For MnCo (WC type), which strain along [0001] under uniaxial stress gives a transverse strain of 0.8 %, within 0.1 %? I find out by running PBEsol calculations in VASP. Keep in mind that the calculations cover just -3, -1.5, +1.5 and +3 %. Values in between were not computed.

My first run, at +1.5 %, gives −0.3 %. The value so far is too low. Since a crystal that is stretched in one direction usually shrinks across it, I know which side to search on, and I try −3 % next. It gives 0.8 %. The result lies within the tolerance, so I am done after two runs.